## Finding the shear strain between [1-100] and [11-20] that gives BN (P6_3/mmc) the wanted mean nearest-neighbour distance

Here the target is a mean nearest-neighbour distance of 1.4447 Å for BN (P6_3/mmc), within 0.0006 Å, and the quantity we vary is the shear strain between [1-100] and [11-20]. Calculations are done with rev-vdW-DF2 in VASP. Keep in mind that calculations are available only at 0, +1.12, +2.25 and +3.38 %, so the answer has to be one of these settings.

A first run at 0 % gives 1.4491 Å. Result of the first run, at an extreme setting: too high. Settings on one side are therefore excluded, and +2.25 % is run next. It gives 1.4409 Å. Drawing a straight line through the last two results, we expect the target at about +1.2 %. The nearest setting we can use is +1.12 %, and it gives 1.4450 Å. The result lies within the tolerance, and we are done.

Below, the runs described above are listed in the order in which they were carried out.

```
strain (%),mean nearest-neighbour distance (Å)
0,1.4491
2.25,1.4409
1.12,1.4450
```